### Finding the pressure that gives HfGeO4 (P-4m2) a target density

At which pressure does the density of HfGeO4 (P-4m2) come to 8.582 g/cm³, within 0.070 g/cm³? Calculations with PBE in the unnamed plane-wave code answer this. The data set covers 0, 4, 8 and 16 GPa and no intermediate settings.

The search opens with a run at 16 GPa, which gives 8.715 g/cm³.

So far the result is too high, and pressure raises the density. This points to 4 GPa as the next setting. It gives 8.193 g/cm³.

Since the results at 4 GPa and 16 GPa bracket the target, 8 GPa is tried next and gives 8.384 g/cm³.

The search ends without a match. Results for the neighbouring settings 8 GPa and 16 GPa enclose the target of 8.582 g/cm³, yet both fall outside the tolerance. Of the two, 16 GPa comes closest, at 8.715 g/cm³. Linear interpolation places the target at about 12.8 GPa.